**Searching among crystals of four elements for a prescribed mean nearest-neighbour distance**

We seek, among 10 crystals of four elements, a crystal with a mean nearest-neighbour distance of 2.455 Å to within 0.020 Å. Each candidate is calculated in turn with RPBE, using the unnamed plane-wave code. For guidance we have the mean atomic mass of each candidate, which is known in advance and given in the following table.

```json
[
  {"candidate": "Ba2CoMoO6", "structure": "Fm-3m", "mean atomic mass (u)": 52.6},
  {"candidate": "Li2Co3Ni3C2", "structure": "P-4m2", "mean atomic mass (u)": 39.1},
  {"candidate": "TiWPC", "structure": "R3m", "mean atomic mass (u)": 68.7},
  {"candidate": "Ti3Co3SiGe2", "structure": "P-6", "mean atomic mass (u)": 54.9},
  {"candidate": "Ba2ZnMoO6", "structure": "Fm-3m", "mean atomic mass (u)": 53.2},
  {"candidate": "NbV2B2C", "structure": "P-3m1", "mean atomic mass (u)": 38.1},
  {"candidate": "Ba2MnMoO6", "structure": "I4/mmm", "mean atomic mass (u)": 52.2},
  {"candidate": "Ta3Co3SiGe2", "structure": "P-6", "mean atomic mass (u)": 99.2},
  {"candidate": "TiWBC", "structure": "R3m", "mean atomic mass (u)": 63.6},
  {"candidate": "KTi2TaO6", "structure": "P4mm", "mean atomic mass (u)": 41.2}
]
```

Previous calculations on crystals of four elements indicate that the mean nearest-neighbour distance is mostly larger where the mean atomic mass is higher. This relation, limited to crystals of four elements, is used to choose the next candidate.

A first calculation, for Li2Co3Ni3C2, gives 2.034 Å. The value is below the target, and the next candidate is therefore TiWPC, whose mean atomic mass of 68.7 u is higher. Its result is 2.243 Å. Taking the last two results as lying on a straight line, one expects the target near a mean atomic mass of 98.7 u. We therefore calculate Ta3Co3SiGe2, whose mean atomic mass of 99.2 u is the closest left, and obtain 2.461 Å. That agrees with 2.455 Å within the tolerance, so this crystal is the one we were looking for.